Using PET-OMat-S in UPET, we searched for the biaxial strain in the (001) plane at which the mean nearest-neighbour distance of HfO2 (P4_2/nmc) came to 2.0752 Å, within 0.0020 Å. Runs were possible only at the settings -1, 0, +1 and +2 %, so the calculations were limited to these values.

At 0 %, the first calculation gave 2.0603 Å. At this point the value was too low. From physics, stretching a crystal usually moves its atoms apart. Following this, +2 % was run next and gave 2.0797 Å. With the target between the results at 0 % and +2 %, the next setting was +1 %, between those two. The run gave 2.0701 Å. Although the target of 2.0752 Å fell between the results of +1 % and +2 %, neither of these neighbouring settings came within the tolerance, so the search found no setting. The nearest result was 2.0797 Å, obtained with +2 %. Linear interpolation placed the target at roughly +1.5 %.

The following table summarises the runs described above in the order in which they were performed.

| strain (%) | mean nearest-neighbour distance (Å) |
|---|---|
| 0 | 2.0603 |
| 2 | 2.0797 |
| 1 | 2.0701 |